The volume per atom of K2CdSe2O6 (R-3m) depends on the biaxial strain in the (0001) plane. The aim is a value of 17.13 Å³, within 0.02 Å³. The runs use PET-OMat-S in UPET 0.3.1. Calculations are available only at -1, -0.5, 0, +0.5 and +1 %.

The search starts at +0.5 %. The result is 17.24 Å³.
A result that is too high calls for a change of setting. The change is chosen because stretching a crystal usually gives it more volume. -0.5 % is taken next. It yields 17.01 Å³.
A linear estimate from the last two runs puts the target near +0.02 %. The closest setting that can be used is 0 %. The run there gives 17.12 Å³.
The result matches the target of 17.13 Å³ within the tolerance. No further run is needed.

All runs are collected in the following table. They appear in the order in which they were carried out.

```
strain (%)  volume per atom (Å³)
0.5                        17.24
-0.5                       17.01
0                          17.12
```